A crystal with a chosen band gap among crystals of two elements

This search covers 10 crystals of two elements. The target band gap is 1.3 eV, within 0.1 eV. Candidates are calculated one after the other with r2SCAN+D4 in VASP.

The candidates and their formation energy, as known from earlier calculations, are as follows.

```
candidate          formation energy (eV/atom)
AlSe (C2/m)                            -0.765
BiS2 (Pa-3)                            -0.093
GaTe (R3m)                             -0.418
CdS (zinc blende)                      -0.827
Bi3Se4 (R-3m)                          -0.349
Al3Cu (P4/mmm)                         -0.092
LiN3 (R-3m)                            -0.256
InSe (R3m)                             -0.669
CdS (NiAs type)                        -0.721
InN (zinc blende)                      -0.169
```

Among crystals of two elements, a higher formation energy mostly goes with a smaller band gap, according to earlier results. We use this to choose the next candidate.

1. Start with BiS2. The run gives 0.0 eV.
2. The last result is too low, so the search moves to a lower formation energy. GaTe (-0.418 eV/atom) gives 0.7 eV.
3. A straight line through the last two results puts the target at a formation energy of about -0.697 eV/atom. Closest among those left is CdS (NiAs type) (-0.721 eV/atom), which gives 1.3 eV.

It matches 1.3 eV within the tolerance. The search ends with this crystal.